### Finding the biaxial strain in the plane normal to [111] at which BaZrO3 (cubic perovskite) reaches a target volume per atom

At which biaxial strain in the plane normal to [111] the volume per atom of BaZrO3 (cubic perovskite) comes to 15.29 Å³, within 0.03 Å³, is settled here by calculations with PBE in the unnamed code. Within this work, runs are possible at 0, +0.5, +1, +2 and +2.5 % and at no other settings.

First, 0 % is tried, giving 15.11 Å³. It is known that stretching a crystal usually gives it more volume. With the present value too low, the next run therefore uses +0.5 %, which yields 15.20 Å³. A straight line through the last two runs reaches the target at about +1.00 %. The nearest available setting is +1 %, and it gives 15.30 Å³. This is within the tolerance, so the search ends here.